There are 8 films with (100) faces that contain platinum to choose from. We want one whose density of states near the Fermi level is 0.7 states/eV per atom, to within 0.1 states/eV per atom. The density of states near the Fermi level is calculated for each candidate in turn, with the unnamed plane-wave code at the PBE level.

For each candidate, the mean nearest-neighbour distance is known from earlier calculations. The table lists these values.

```
candidate             crystal structure                    film  mean nearest-neighbour distance (Å)
Ni3Pt(100)                         C2/m                   8.5 Å                               2.5135
Al6CuPt2(100)                    I4/mmm                   4.2 Å                               2.4826
Ni2PdPt(100)                          –  9 Å, Pd at the surface                               2.5579
NiPt(100)                          C2/m                  13.1 Å                               2.5969
Ni5Pd5Pt2Si5Ge3(100)                  –  8 Å, Pt at the surface                               2.3392
Ni2PtRu(100)                          –  9 Å, Ru at the surface                               2.5565
NiPtSi2(100)                     Pmn2_1                   5.3 Å                               2.3053
Fe3Co2Pt(100)                      P2/m                   6.3 Å                               2.4380
```

The choice is guided by earlier results for films with (100) faces that contain platinum. They show that a larger mean nearest-neighbour distance mostly comes with a higher density of states near the Fermi level.

1. The first candidate is NiPt(100). Its density of states near the Fermi level comes out as 1.6 states/eV per atom.
2. The result is above the target. The next candidate should have a smaller mean nearest-neighbour distance. We take Fe3Co2Pt(100), whose mean nearest-neighbour distance is 2.4380 Å, and get 0.6 states/eV per atom.

The result is close enough to the target. So this crystal is the one we wanted.